**Selecting from crystals that contain tellurium by minimum direct gap**

Among 11 crystals that contain tellurium, which has a minimum direct gap of 0.61 eV, within 0.04 eV? To find out, we calculated the minimum direct gap of one candidate at a time with PBE+D3(BJ) in GPAW.

The table below gives the volume per atom for each candidate, as obtained in earlier calculations.

| candidate | structure | volume per atom (Å³) |
|---|---|---|
| Bi2Te2S | R-3m | 30.460 |
| W2TeS3 | P3m1 | 18.849 |
| Sc3SbTe3Se3 | Pm | 26.813 |
| ScSbTeSe2 | R3m | 26.103 |
| Bi4Te3Se2S | Pm | 30.323 |
| YBiTeO2 | I4mm | 19.258 |
| ZnBeTeSe | P3m1 | 22.133 |
| Sn4TeSe4S3 | P3m1 | 25.072 |
| GaTe | P-6m2 | 29.796 |
| Ga4TeSe3 | P2/m | 26.002 |
| WTeS | P-3m1 | 20.562 |

For crystals that contain tellurium, earlier results indicate that the minimum direct gap is mostly smaller where the volume per atom is larger. The choice of candidates follows this trend. We started with Bi2Te2S, which gives 0.17 eV. Too low a value calls for a smaller volume per atom. The next candidate is ScSbTeSe2, at 26.103 Å³, and it gives 0.63 eV. With this result, the crystal is identified after two runs.